Using UPET with PET-OMAD-S+D3(BJ), we change the share of Ru replaced by Al for RuSi (P2_13) until its lattice parameter a lies within 0.0008 Å of 4.6445 Å. The available settings are 0, 6.25, 12.5 and 25 %, and no others.

The run at 25 % comes first and returns 4.6545 Å.

The first run used an end setting of the range and its result was too high, so only settings on one side remain. The next is 6.25 %, which gives 4.6405 Å.

A straight line through the last two runs reaches the target near 11.6 %. The nearest available setting is 12.5 %, which gives 4.6449 Å.

That meets the target 4.6445 Å within the tolerance. Search complete after three runs.